Target for HfSi2SnO8 (Imm2): effective hole mass of 1.64 mₑ, tolerance 0.01 mₑ. The setting varied is biaxial strain in the (001) plane. Calculations use PBEsol in VASP. The available settings are -0.8, 0, +0.8 and +1.6 %, and no others can be run.

Starting at 0 %: 1.57 mₑ. Below target. One run does not show which way to go, so +1.6 % is tried next: 1.67 mₑ. Drawing a line through the last two results gives about +1.12 %. At +0.8 % the result is 1.62 mₑ. The target of 1.64 mₑ is bracketed by the neighbouring settings +0.8 % and +1.6 %, yet both results miss the tolerance. The nearer one is +0.8 %, giving 1.62 mₑ. A straight line between them reaches 1.64 mₑ at about +1.12 %. No available setting meets the target.